The share of Se replaced by S at which the lattice parameter a of MoSe2 (R3m) equals 5.69 Å within 0.01 Å is sought. Calculations are carried out with PBE+D3(BJ) in VASP. Only the settings 0, 16.7, 66.7, 83.3 and 100 % are available for runs.

A first calculation at 16.7 % yields 5.65 Å. With the value too low and the direction unknown, the next run is placed at 83.3 %, where 5.49 Å is found. The last two runs are joined by a straight line, which meets the target at roughly 0 %. A run at 0 %, the nearest available setting, yields 5.69 Å. This is within the tolerance around the target of 5.69 Å, and the search is ended after three runs.